We now ask at which biaxial strain in the (0001) plane the band gap of BN (P-6m2) reaches 4.29 eV, to within 0.01 eV, and we answer this with calculations using optB88-vdW in SIESTA. Here the choice is limited: a run can be performed at 0, +1, +2 and +3 %, and at no other setting.

The first run, at +3 %, gives 4.05 eV. The first run was made at one end of the range of settings, and its value came out too low. Only settings on one side of it are left to try, so we turn next to +2 %, which gives 4.14 eV. The straight line through the two most recent runs crosses the target at about +0.3 %. Taking the closest available setting, 0 %, we find 4.29 eV. The result therefore lies close enough to the target of 4.29 eV, and we stop after three runs.